Selecting one of the crystals that contain silicon by its estimated Vickers hardness

The aim of this search is an estimated Vickers hardness of 6.54 GPa within 0.50 GPa among 12 crystals that contain silicon. The estimated Vickers hardness of each candidate was calculated individually with PET-OMat-S in UPET.

For reference, the candidates and their bulk modulus, known from earlier calculations, are:

| candidate | bulk modulus (GPa) |
|---|---|
| Si4GeSn (P3m1) | 68.60 |
| Si3N4 (P6_3/m) | 231.15 |
| Si5GeSnC5 (P3) | 158.49 |
| Si7Ge (Pm) | 82.09 |
| Si5Ge6Sn (Pm) | 65.33 |
| Si6Ge5Sn (P31m) | 68.45 |
| SiC (zinc blende) | 210.82 |
| Si7C (P-43m) | 102.30 |
| Si7Sn (Amm2) | 77.33 |
| SiGe (P-6m2) | 72.83 |
| Si8Ge3Sn (P1) | 73.76 |
| Si5GeSnC (Amm2) | 77.78 |

Earlier results for crystals that contain silicon show that those with a higher bulk modulus mostly have a higher estimated Vickers hardness. I used this to guide the choice of the next candidate. Starting with SiC, I obtain 28.01 GPa. The value is above the target. Moving to a lower bulk modulus, I calculated Si5Ge6Sn, whose bulk modulus is 65.33 GPa, and found 6.95 GPa. The search therefore ends here, with this crystal as the one sought.